The question addressed here is the biaxial strain in the (100) plane needed for the density of CdAg3 (Pnnm) to reach 10.54 g/cm³ within 0.01 g/cm³. It is answered by PBEsol calculations run in VASP. Calculations are available only at -1, -0.5, 0, +0.5 and +1 %.

At 0 %, the starting point, the value is 10.44 g/cm³.
It is known that stretching a crystal usually lowers its density. Given a result that is too low, the search continued with -0.5 %, which gave 10.49 g/cm³.
A straight line through the last two runs reaches the target at about -1.00 %. The nearest available setting is -1 %, which gives 10.54 g/cm³.
This satisfies the tolerance around the target 10.54 g/cm³, and the search concludes after three runs.